The aim was to find the biaxial strain in the (11-20) plane that brings the density of Si3Ge (P-6m2) to 3.185 g/cm³, within 0.005 g/cm³. I calculated it with Tersoff in LAMMPS. Calculations are possible at -0.75, 0, +0.75 and +1.5 % only, and at no other setting.

I started at 0 %, which gives 3.155 g/cm³.

So far the value is too low. Since stretching a crystal usually lowers its density, I moved to -0.75 %, which gives 3.188 g/cm³.

That result lies close enough to the target of 3.185 g/cm³, and the search stops after two runs.